Which of 11 crystals that contain germanium has a longitudinal speed of sound of 3.483 km/s, within 0.200 km/s? Candidates are calculated one at a time with PBEsol in CP2K.

Previous calculations give the volume per atom of all candidates. They are shown in the following table.

| candidate | volume per atom (Å³) |
|---|---|
| GeSnTeSe (P4/mmm) | 27.65 |
| Ge3Pb (Cm) | 28.09 |
| Si2GeSnO8 (Pmmm) | 9.55 |
| Si4GeC3 (P-43m) | 12.76 |
| GeSn (Pmma) | 30.18 |
| HfGeO4 (Cmmm) | 11.08 |
| RuGe (CsCl type) | 13.80 |
| SrGeO3 (cubic perovskite) | 11.44 |
| Ge3N4 (I-43d) | 11.64 |
| Ge2SnPb (P-4m2) | 31.48 |
| GeTe (NiAs type) | 27.40 |

We rely on a trend found in earlier results for crystals that contain germanium. A larger volume per atom there mostly comes with a lower longitudinal speed of sound. This trend informs which candidate to try. For HfGeO4, the first candidate, the longitudinal speed of sound is 6.812 km/s. The result is above the target. A larger volume per atom is chosen next: GeTe, with 27.40 Å³, which gives 3.855 km/s. A straight line through the last two results puts the target at a volume per atom of about 29.45 Å³. Of the remaining candidates, GeSn comes nearest, with 30.18 Å³. It gives 3.839 km/s. This result is too high, so the next candidate should have a larger volume per atom. It is Ge2SnPb, with a volume per atom of 31.48 Å³, and gives 3.360 km/s. This crystal meets the target within the tolerance. The search is complete.